The question here is which of 11 crystals of space group R3m has a volume per atom of 22.53 Å³, within 0.70 Å³. The volume per atom is calculated with optB88-vdW in SIESTA 5.4.2, for one candidate at a time.

For guidance we have the mean atomic mass of each candidate, which is known in advance and given in the following table.

```
candidate    mean atomic mass (u)
GaTlTeSe                   120.17
AlIn4N5                     55.63
Ga2In2SbAs3                 89.45
Cu5Se2S3                    57.19
HgSnBiAs                   150.80
Cd2AsCl                     83.80
GaSe                        74.35
AlIn4As5                    86.09
AlIn4P5                     64.11
WS2                         82.65
AlIn4Sb5                   109.51
```

Among crystals of space group R3m, a higher mean atomic mass has mostly gone together with a larger volume per atom in earlier results. The search makes use of this tendency.

1. The first candidate is HgSnBiAs, whose volume per atom comes out as 34.73 Å³.
2. The value is above the target, and the next candidate is therefore Ga2In2SbAs3, whose mean atomic mass of 89.45 u is lower. Its result is 28.75 Å³.
3. This is too high, so a crystal with a lower mean atomic mass comes next: AlIn4P5, whose mean atomic mass is 64.11 u. It gives 25.73 Å³.
4. Since the result exceeds the target, we turn to a lower mean atomic mass and take AlIn4N5, with 55.63 u, which gives 15.23 Å³.
5. The last two results, read as a straight line, place the target at a mean atomic mass of about 61.53 u. This points to Cu5Se2S3, the nearest of the remaining candidates at 57.19 u, which gives 19.40 Å³.

Taken together, the results so far and the rule that guided the search place the wanted crystal at a mean atomic mass between 57.19 u and 64.11 u. None of the candidates not yet computed falls within that interval, so the search ends here without a match. The closest result was that of Cu5Se2S3, at 19.40 Å³.